### Searching crystals that contain germanium for a target density

Which of 11 crystals that contain germanium has a density of 6.55 g/cm³, within 0.20 g/cm³? The density is calculated with LDA in the unnamed code, one candidate at a time.

Before the search begins, the mean atomic mass is already available for every candidate, as shown below.

\begin{tabular}{lr}
\hline
candidate & mean atomic mass (u) \\
\hline
MnCoGe (P6\_3/mmc) & 62.2 \\
CoNiPd2Ge4 (Pm) & 77.6 \\
Ge3Sn4C (P-43m) & 88.1 \\
Ge3SnSe2S6 (R-3m) & 57.2 \\
SiGe2SnPb8 (I4/mmm) & 162.5 \\
Si4GeC3 (Amm2) & 27.6 \\
YNbSiGeO8 (I-4m2) & 34.2 \\
Sc4Co7Ge6 (Im-3m) & 60.5 \\
MnFe3Ge8 (C222) & 67.0 \\
Ti4Co7Ge6 (Im-3m) & 61.2 \\
SiGePb2 (Pmm2) & 128.8 \\
\hline
\end{tabular}

For crystals that contain germanium, previous results suggest a simple guide: where the mean atomic mass is higher, the density is mostly higher as well. The candidates are picked with this in mind. The first calculation, for Si4GeC3, gives a density of 3.75 g/cm³. That is too low, so the next candidate has a higher mean atomic mass: Ge3Sn4C, with 88.1 u. It gives 6.03 g/cm³. The value is too low. A higher mean atomic mass should help, so SiGePb2 (128.8 u) is next. Its result is 7.30 g/cm³. No crystal was found. Taken together, the computed values and the search rule indicate that the wanted mean atomic mass lies between 88.1 u and 128.8 u. None of the candidates not yet computed falls there. Of the crystals computed, Ge3Sn4C came closest, with 6.03 g/cm³.